The study seeks the pressure at which Li2TiWO6 (R3) has a lattice parameter c of 13.83 Å, within 0.03 Å. We run PBEsol in VASP to find it. Runs are available at 0, 3, 6 and 9 GPa and at no other setting.

We start at 0 GPa and obtain 14.09 Å. The value so far is too high. Since pressure usually shortens the lattice parameters, the search moves to 3 GPa, which gives 13.84 Å. The result lies within the tolerance, which ends the search after two runs.